Using PBE in SIESTA 5.4.2, we calculate the effective electron mass of 11 crystals of space group P-42m one at a time until we find one at 0.7 mₑ, within 0.1 mₑ. Earlier calculations already give the band gap for every candidate. These values are collected here.

```
candidate       band gap (eV)
MgZn2SnO4                0.79
Al2GaBAs4                0.59
ScAl2GaN4                2.89
MgZn2GeO4                1.18
Li3PSe2S2                1.91
YAl2InN4                 1.37
MgZn2CdO4                0.90
NaLaTi4Pb2O12            1.75
ScGaB2N4                 2.35
Y2ScGaN4                 0.54
NaSrLaTi4PbO12           1.72
```

For crystals of space group P-42m, previous results suggest that the band gap and the effective electron mass tend to rise together: a larger band gap mostly means a larger effective electron mass. The search makes use of this. The search begins with ScGaB2N4, with an effective electron mass of 1.1 mₑ. Too high. We therefore moved to a smaller band gap and took YAl2InN4, with 1.37 eV. It yields 0.2 mₑ. From a linear estimate through the last two points, the target corresponds to a band gap near 1.91 eV. The closest candidate left is Li3PSe2S2, at 1.91 eV, which yields 1.3 mₑ. The last two results define a straight line that reaches the target at a band gap of about 1.62 eV. Among those left, NaSrLaTi4PbO12 is closest (1.72 eV), and its result is 0.7 mₑ. The target is reached by NaSrLaTi4PbO12, at 0.7 mₑ. In total the search took four runs.